The aim is to find, among 11 crystals that contain platinum, one with a formation energy of −0.985 eV/atom, to within 0.040 eV/atom. Candidates are calculated one after another with PBE, using SIESTA.

Earlier calculations give the following values of volume per atom for the candidates.

| candidate | volume per atom (Å³) |
|---|---|
| Al3Pt (P2/m) | 16.67 |
| Pt2Si (Pnma) | 14.99 |
| HfPtSi (half-Heusler) | 18.96 |
| FeCoNiPt (P2/m) | 12.59 |
| CoCuPt (P3m1) | 13.19 |
| Fe2CoPt (Cmmm) | 12.90 |
| Pt2SiGe (P4mm) | 15.78 |
| ZrPt7Si5Ge3 (Pm) | 16.49 |
| FePd2Pt (Pmmm) | 14.80 |
| CoNiPtW (Pmmm) | 13.14 |
| Ti2NiPtSi2 (Pmc2_1) | 14.19 |

Among crystals that contain platinum, a larger volume per atom has mostly gone with a lower formation energy in earlier results. The search uses this to pick candidates.

The first candidate is CoCuPt, with a formation energy of 0.042 eV/atom. Too high, so a larger volume per atom is wanted next. HfPtSi, with 18.96 Å³, gives −0.997 eV/atom. So this crystal meets the target −0.985 eV/atom, and no further candidates need to be checked.